### Matching a set value of maximum instantaneous d-shell moment in a screen of crystals that contain iridium

It was to be determined which of 10 crystals that contain iridium has a maximum instantaneous d-shell moment of 1.577 μB within 0.090 μB. Candidates were calculated one after the other using w2dynamics at the PBEsol+DMFT level. Prior to these calculations, the structures were relaxed with r2SCAN. DMFT describes the paramagnet at 600 K.

The table below gives the maximum lasting d-shell moment of each candidate, as obtained in earlier calculations.

| candidate | max. lasting moment of a d shell (μB) |
|---|---|
| NiIrSn4 (P4/mmm) | 0.03 |
| TiIrO3 (R3c) | 0.66 |
| Al4CoIr2 (R-3m) | 0.26 |
| Ni4Ir5 (I4/mmm) | 0.18 |
| IrRuO4 (I4_1md) | 0.34 |
| Al3NiIrRu (P3m1) | 0.09 |
| VIrO4 (Cmmm) | 1.69 |
| IrRu (R-3m) | 0.12 |
| MnCoIrGe (F-43m) | 3.60 |
| MnIr (P4/mmm) | 3.05 |

For crystals that contain iridium, it was found earlier that the maximum instantaneous d-shell moment is mostly larger where the maximum lasting d-shell moment is larger. This trend is used in selecting candidates.

A first calculation for Al3NiIrRu gave 1.346 μB. A result below the target was obtained, so IrRuO4 was selected, having a larger maximum lasting d-shell moment of 0.34 μB. The calculation gave 1.497 μB. The target of 1.577 μB is thus met within the tolerance, and the search is concluded after two runs.